What biaxial strain in the (001) plane puts the mean nearest-neighbour distance of ScInN2 (P-4m2) at 2.137 Å? Within 0.001 Å is good enough. We try settings one by one with PBE in VASP. Runs are possible at -1, -0.5, 0, +0.5 and +1 %. That's the full list.

At +0.5 %, the result is 2.135 Å. That's our starting point. Our value is too low. Because stretching a crystal usually moves its atoms apart, the next step is +1 %. It gives 2.137 Å. Close enough to 2.137 Å. We can stop.